## Finding the biaxial strain in the (0001) plane that gives BP (wurtzite) a chosen volume per atom

The question here is which biaxial strain in the (0001) plane brings the volume per atom of BP (wurtzite) to 11.31 Å³ within 0.03 Å³. It is answered with PBEsol calculations in Quantum ESPRESSO. The choice is limited to -1, 0, +1 and +2 %, because runs were possible only at these settings.

A first run at 0 % results in 11.55 Å³.

Up to this point the value was too high. It is known that stretching a crystal usually gives it more volume, so the search moved to −1 % and obtained 11.33 Å³.

This meets the target within the tolerance, which ended the search.